This entry records the search for the biaxial strain in the (001) plane at which the strain normal to the plane of Ge (diamond) reaches -0.48 %, within 0.10 %. Each run is a Tersoff calculation performed in LAMMPS. Calculations are available only at the following settings: -1.5, -0.75, +0.75 and +1.5 %.

The search begins at -0.75 %, where the result is 0.48 %.

So far the result is too high. It is known that a crystal that is stretched in a plane usually gets thinner across it. The search therefore moves to +0.75 %, which yields -0.48 %.

The deviation from the target is within the tolerance, and the search stops here.